Take 15 crystals of space group Cm. We're looking for a transverse speed of sound of 3.596 km/s, to within 0.090 km/s. We compute one candidate at a time, with PET-OMat-S+D3(BJ) in UPET.

Earlier calculations gave the mean nearest-neighbour distance for every candidate. The table lists them.

```
candidate    mean nearest-neighbour distance (Å)
Al2Ga5InAs8                                 2.47
Mg4Te3S                                     2.61
Al2Ga5InP8                                  2.37
Cd2Hg2Te3Se                                 2.75
Ga3BSbAs3                                   2.31
Al3In3As2P4                                 2.42
ScAlInN3                                    1.99
AlIn4AsP4                                   2.48
Hf3VO8                                      1.94
Cd3PbSe4                                    2.68
Al2In3SbP4                                  2.46
Al3GaIn2N6                                  1.94
Al2Ga5InSb8                                 2.67
Cd3HgTeSe2S                                 2.62
Al2In4SbAs5                                 2.56
```

For crystals of space group Cm, a larger mean nearest-neighbour distance mostly goes with a lower transverse speed of sound. That is what earlier results show. So it guides our choice. We start with Al2Ga5InP8. Its transverse speed of sound comes out at 3.434 km/s. Below target. Next is Ga3BSbAs3, whose mean nearest-neighbour distance is smaller, at 2.31 Å. We get 2.635 km/s. The rule of thumb didn't hold for Ga3BSbAs3. Its result is further from the target. The mean nearest-neighbour distance alone doesn't decide it. We carry on. To raise the result, we choose ScAlInN3, whose mean nearest-neighbour distance of 1.99 Å is smaller. The calculation gives 3.646 km/s. That is within the tolerance of the target. So we have found it, after three runs.